## Selection by ionisation energy from films with (10-10) faces that contain phosphorus

Target: ionisation energy of 4.942 eV (tolerance 0.020 eV). Candidates: 11 films with (10-10) faces that contain phosphorus. Method: PBEsol, VASP 6.6.1, one candidate per run.

The table lists the band gap of every candidate, taken from earlier calculations.

```
candidate,crystal structure,film,band gap (eV)
Al2Ga2In2As3P3(10-10),–,"7 Å, P at the surface",1.150
AlP(10-10),wurtzite,10.0 Å,1.732
InP(10-10),wurtzite,14.4 Å,0.924
In6PN5(10-10),P31m,10.9 Å,0.416
Ga3Sb2P(10-10),–,"11 Å, P at the surface",0.356
BP(10-10),–,"8 Å, B at the surface",0.600
Al6SbAs3P2(10-10),P31m,12.0 Å,1.487
In3Sb2P(10-10),–,"12 Å, P at the surface",0.382
Ga3As2P(10-10),P6_3mc,3.4 Å,1.760
In6SbAs2P3(10-10),P31m,12.8 Å,0.848
Ga3P2N(10-10),–,"10 Å, N at the surface",0.794
```

Trend used for selection, valid for films with (10-10) faces that contain phosphorus: a larger band gap usually goes with a higher ionisation energy, according to earlier results.

1. The first candidate is AlP(10-10). Its ionisation energy is 5.714 eV.
2. This is too high, so a crystal with a smaller band gap is next: Ga3Sb2P(10-10), with 0.356 eV. It gives 4.913 eV.
3. A straight line through the last two results puts the target at a band gap of about 0.406 eV. Of the candidates left, In6PN5(10-10) comes nearest, at 0.416 eV, and it gives 5.045 eV.
4. Since the value is above the target, In3Sb2P(10-10) is chosen for its smaller band gap (0.382 eV). Result: 4.926 eV.

This crystal is the one that was looked for.